Using vdW-DF-cx in SIESTA 5.4.2, we calculate the band gap of 13 crystals that contain nitrogen one at a time until one lies within 0.1 eV of 4.0 eV. The crystal structures were relaxed with PBEsol before these calculations. The mean atomic mass needs no new calculation. Its values for all candidates are:

```
candidate    structure  mean atomic mass (u)
HfW2N3           P-3m1                    98
Sc3InN4           R-3m                    38
TiNb2CN2         P-3m1                    46
TaWN2             Amm2                    98
Ge3N4            I-43d                    39
ZrWMo4N6          P3m1                    62
CaAsCN             R3m                    35
Ge2SiN4             Pm                    33
Si3N4            I-43d                    20
Ge2N2O          Cmc2_1                    38
Al4GaIn7N12       P3m1                    48
MgGeN2          Pna2_1                    31
HfSi5N8            I-4                    31
```

Earlier results for crystals that contain nitrogen show that those with a higher mean atomic mass mostly have a smaller band gap. This guides the choice of the next candidate.

The search begins with Ge2SiN4, which gives 2.9 eV.

The value is too low. Si3N4, with a lower mean atomic mass of 20 u, comes next and gives 4.0 eV.

The result matches the target of 4.0 eV, so this is the crystal sought. The search ends after two runs.